## Value of strain along [010] under uniaxial stress giving a required density for Cr3Mo (Cmmm)

The density of Cr3Mo (Cmmm) is to reach 8.400 g/cm³, within 0.005 g/cm³, by choice of the strain along [010] under uniaxial stress. Runs use PBEsol in VASP 6.6.1. The settings open to calculation are 0, +1, +2 and +3 %, and no others.

Starting at +1 % gives 8.470 g/cm³.
The value so far is too high. Since stretching a crystal usually lowers its density, the next run uses +2 %, which gives 8.436 g/cm³.
A linear estimate through the last two results gives about +3.1 %. Nearest available is +3 %: 8.401 g/cm³.
The result is within the tolerance, and the search stops.